For Ba2ZrTiO6 (P4/mmm), I determine with rigid-ion Morse calculations in LAMMPS the pressure at which the change in volume per atom comes to -1.7 % within 0.1 %. For this question I was limited to 1.5, 3, 4.5 and 6 GPa.

My first run, at 4.5 GPa, gives -2.4 %. Since the result is too low and one run does not indicate the direction, I add a run at 1.5 GPa, which gives -0.9 %. Following a straight line through the last two runs, the target should lie near 3.1 GPa. The nearest available setting, 3 GPa, gives -1.7 %. The result agrees with -1.7 % within the tolerance, which concluded the search. In total I made three runs.